Here the target is a minimum direct gap of 1.593 eV for ZrSeS (P3m1), within 0.010 eV, and the quantity we vary is the number of layers. Calculations are done with r2SCAN in VASP 6.6.1. Keep in mind that the geometries come from an r2SCAN+D3(BJ) relaxation carried out beforehand. Keep in mind that calculations are available only at 1, 2, 3 and 5 layers, so the answer has to be one of these settings.

Starting at 5 layers, we find 1.375 eV. A value that is too low at an extreme setting leaves only one direction open. Accordingly, 2 layers was examined next, and it gave 1.527 eV. Since the last step helped but did not reach the target, we push on to 1 layer and get 1.595 eV. This is within the tolerance, so the search stops here.